## Picking a crystal with a given mean nearest-neighbour distance from crystals that contain ruthenium

Which of these 11 crystals that contain ruthenium reaches a mean nearest-neighbour distance of 2.296 Å (within 0.020 Å)? We check one candidate after another with vdW-DF-C09 calculations in SIESTA 5.4.2.

For each candidate the mean atomic mass is already available:

```
candidate,structure,mean atomic mass (u)
Ba2TaRuO6,Fm-3m,65
NiPtRuSi6,P3m1,58
NiIrRuSi6,P3m1,58
Al2Ru,I4/mmm,52
Ti5Ru3,P4/mmm,68
RuSb2,Pnnm,115
CoPtRu2Si8,R3m,57
V2RuRe,Heusler,97
SrRuO3,cubic perovskite,47
RuO4,C2/c,33
Sr2RuS2O2,Imm2,53
```

To choose among the candidates, we lean on earlier results for crystals that contain ruthenium. In those, a higher mean atomic mass mostly came with a larger mean nearest-neighbour distance.

Our first calculation is for V2RuRe. The result is 2.596 Å. To bring the value down, we choose a crystal with a lower mean atomic mass, namely Ti5Ru3 (68 u). The result is 2.633 Å. For Ti5Ru3, the value went the wrong way despite the rule of thumb. Clearly the mean atomic mass does not tell the whole story, but we keep going. To bring the value down, we choose a crystal with a lower mean atomic mass, namely SrRuO3 (47 u). The result is 2.124 Å. A linear estimate based on the last two results lands at a mean atomic mass of about 54 u. The nearest remaining candidate, Sr2RuS2O2 (53 u), gives 2.294 Å. This crystal meets the target of 2.296 Å within the tolerance, and the search ends.